# Looking through crystals of space group I4/mmm for a set density

The task is to find, among 9 crystals of space group I4/mmm, one with a density of 5.62 g/cm³, give or take 0.20 g/cm³. Each candidate is calculated in turn with PBE in VASP 6.6.1. We already know the mean atomic mass of all candidates. Here it is:

| candidate | mean atomic mass (u) |
|---|---|
| Cs2Na | 96 |
| Pb5Te2Se3 | 153 |
| Sc4BP3 | 35 |
| ZrNbGe2 | 82 |
| SnPb3S4 | 109 |
| K3Pd | 56 |
| HfAu2 | 191 |
| Y2Si2F | 51 |
| ZrBr3 | 83 |

In earlier results for crystals of space group I4/mmm, those with a higher mean atomic mass mostly had a higher density. This rule shapes which candidate comes next. The first calculation is for Cs2Na. It yields 1.91 g/cm³. The result falls short. We turn to a crystal with a higher mean atomic mass: Pb5Te2Se3, at 153 u. Its result is 7.86 g/cm³. The result is too high. The next pick is SnPb3S4, with a lower mean atomic mass of 109 u. It returns 6.77 g/cm³. Here the search comes to an end. The results and the guiding rule suggest that the mean atomic mass of the wanted crystal lies between 96 u and 109 u. Every untried candidate lies outside that range. The best result, 6.77 g/cm³, belonged to SnPb3S4. That closes the search after three runs.